This search runs through 10 crystals of space group Pm that contain sulfur, one calculation at a time, until one has a longitudinal speed of sound of 4.140 km/s, within 0.070 km/s. All calculations use PET-MAD-S 1.6 in UPET.

Each candidate comes with a known mean atomic mass, as listed here.

\begin{tabular}{lr}
\hline
candidate & mean atomic mass (u) \\
\hline
Sn2Te2SeS & 100.6 \\
Mg4Te2SeS & 57.9 \\
Zr2As3S12N & 44.8 \\
CdSn2Pb3S6 & 97.0 \\
Mg4Ga2Ag2Se7S & 64.8 \\
Cu3AgSb4S8 & 65.1 \\
Pd2Te2SeS & 96.5 \\
Cu2SeC2SN2 & 36.3 \\
Hg6TeSe3S2 & 136.0 \\
Zn8TeSe2S5 & 60.6 \\
\hline
\end{tabular}

For crystals of space group Pm that contain sulfur, earlier results suggest a useful rule: where the mean atomic mass is higher, the longitudinal speed of sound is mostly lower. This helps decide which candidate to try.

Starting with Zn8TeSe2S5, we find a longitudinal speed of sound of 4.808 km/s. The last result lies above the target, which calls for a higher mean atomic mass. The candidate Pd2Te2SeS, at 96.5 u, yields 3.388 km/s. To bring the value up toward the target, we take Cu3AgSb4S8, with a lower mean atomic mass of 65.1 u. Its result is 3.727 km/s. The result is below the target. Turning to a crystal with a lower mean atomic mass, we pick Mg4Ga2Ag2Se7S (64.8 u) and get 4.161 km/s. The value now falls within the accepted range around the target, so this is the crystal the search was after.